# Searching films that contain silver for a chosen work function

This search runs through 12 films that contain silver, one PBEsol calculation in VASP 6.6.1 at a time, until a work function of 4.648 eV, within 0.050 eV, turns up.

Earlier calculations already give the mean nearest-neighbour distance of each candidate, listed below.

```json
[
  {"candidate": "AgSe(110)", "crystal structure": "zinc blende", "film": "12.4 Å", "mean nearest-neighbour distance (Å)": 2.5104},
  {"candidate": "CoCuAg2(100)", "crystal structure": "Ama2", "film": "4.3 Å", "mean nearest-neighbour distance (Å)": 2.4911},
  {"candidate": "Ti4CuAg(110)", "crystal structure": "P4/mmm", "film": "8.2 Å", "mean nearest-neighbour distance (Å)": 2.6498},
  {"candidate": "CrAgS2(11-20)", "crystal structure": "R3m", "film": "5.2 Å", "mean nearest-neighbour distance (Å)": 2.3146},
  {"candidate": "Ag2PdO2(010)", "crystal structure": "Immm", "film": "4.5 Å", "mean nearest-neighbour distance (Å)": 2.1213},
  {"candidate": "Zr2Ag(001)", "crystal structure": "I4/mmm", "film": "6.0 Å", "mean nearest-neighbour distance (Å)": 2.9367},
  {"candidate": "In4NiAg(100)", "crystal structure": "I422", "film": "10.0 Å", "mean nearest-neighbour distance (Å)": 2.6547},
  {"candidate": "NiAg2Sn(100)", "crystal structure": "Pmn2_1", "film": "6.8 Å", "mean nearest-neighbour distance (Å)": 2.7143},
  {"candidate": "Ag2Pd(100)", "crystal structure": "C2/m", "film": "4.6 Å", "mean nearest-neighbour distance (Å)": 2.7385},
  {"candidate": "NiAg3(111)", "crystal structure": "Cu3Au type", "film": "9.0 Å", "mean nearest-neighbour distance (Å)": 2.6979},
  {"candidate": "AgPd2Sn(100)", "crystal structure": "–", "film": "7 Å, Pd at the surface", "mean nearest-neighbour distance (Å)": 2.7638},
  {"candidate": "TiAl5AgW2(010)", "crystal structure": "Fmm2", "film": "20.2 Å", "mean nearest-neighbour distance (Å)": 2.6189}
]
```

For films that contain silver, earlier results link the two properties in opposite directions: where the mean nearest-neighbour distance is larger, the work function is mostly smaller. That pattern steers the search.

We begin with CrAgS2(11-20), which gives 4.992 eV. To bring the value down, we try CoCuAg2(100), with a mean nearest-neighbour distance of 2.4911 Å, which is larger. It returns 4.710 eV. A straight line through the last two results puts the target at a mean nearest-neighbour distance of about 2.5299 Å. Of the remaining candidates, AgSe(110) comes nearest with 2.5104 Å, and it gives 5.867 eV. Against expectation, AgSe(110) takes the result further from the target. The mean nearest-neighbour distance clearly does not settle everything, and the search goes on. Since the value lies above the target, we choose Zr2Ag(001) for its larger mean nearest-neighbour distance, 2.9367 Å. Its result is 3.834 eV. The last two results, joined by a straight line, suggest a mean nearest-neighbour distance of about 2.7660 Å. Among those left, AgPd2Sn(100) (2.7638 Å) fits best. Its result is 4.635 eV. The result for AgPd2Sn(100), 4.635 eV, meets the target, and the search ends after five runs.